We searched for the pressure that brings the minimum direct gap of ZnO (zinc blende) to 0.68 eV within 0.01 eV, calculating each setting with PBEsol in GPAW 26.7.0. Calculations are available only at 0, 3, 6, 9 and 12 GPa, so the answer is limited to these settings.

We started at 6 GPa, which gives 0.64 eV. As the result is too low and the direction is not yet known, a second run at 3 GPa followed, giving 0.62 eV. The last two runs, joined by a straight line, suggest roughly 12.0 GPa, and the nearest setting we could use, 12 GPa, yields 0.68 eV. The result falls within the tolerance, so no further runs are needed. In total the search took three runs.